## Screening of crystals that contain bismuth for a target shear modulus

This section searches 12 crystals that contain bismuth for one with a shear modulus of 73.82 GPa to within 2.00 GPa, calculating the shear modulus of each candidate in turn with PET-OMAD-S+D3(BJ) in UPET 0.3.1. Values of the volume per atom from earlier calculations are given for each candidate in the table below.

| candidate | structure | volume per atom (Å³) |
|---|---|---|
| Bi2TeSeS | R3m | 27.3 |
| BiSb3Te2Se4 | R3m | 26.8 |
| GaBiSO6 | P312 | 11.1 |
| GeSnBi4Se8 | Cm | 25.8 |
| BiSb3S6 | R3m | 22.7 |
| AlGa3BiAs3 | Amm2 | 24.0 |
| Bi4Sb4Te6Se5S | Pm | 27.9 |
| AlGa2BiN4 | Pm | 12.7 |
| Zn3Bi2S2Cl8 | C2/m | 22.4 |
| GaBiSeO6 | P312 | 11.8 |
| Bi2Sb2Te2Se3S | R3m | 26.8 |
| GaBiTeO6 | P312 | 12.9 |

For crystals that contain bismuth, earlier results indicate that the shear modulus is mostly lower when the volume per atom is larger. This is used to select candidates.

Run 1: GaBiSeO6, shear modulus 69.02 GPa. Since the result falls short of the target, the search turns to GaBiSO6, whose volume per atom is smaller, at 11.1 Å³. Its result is 72.83 GPa. This meets the target within the tolerance, and the search among the crystals ends here.